### LuGa5Co (P4/mmm): uniaxial stress as a function of strain along [110] under uniaxial stress

This entry seeks the strain along [110] under uniaxial stress at which LuGa5Co (P4/mmm) has a uniaxial stress of -2.49 GPa. A deviation of 0.20 GPa is accepted. The runs use r2SCAN in GPAW. The permitted settings are -1.6, -0.8, +0.8 and +1.6 %. Runs at other settings are not possible.

At +1.6 % the result is 2.09 GPa. The result up to now is too high. The relevant fact is that more stretching needs more tensile stress. This points toward +0.8 %. At +0.8 % the value is 1.08 GPa. A straight line through the last two runs reaches the target at about -2.03 %. The nearest available setting is -1.6 %. It gives -2.38 GPa. The result matches the target of -2.49 GPa within the tolerance. The search stops after three runs.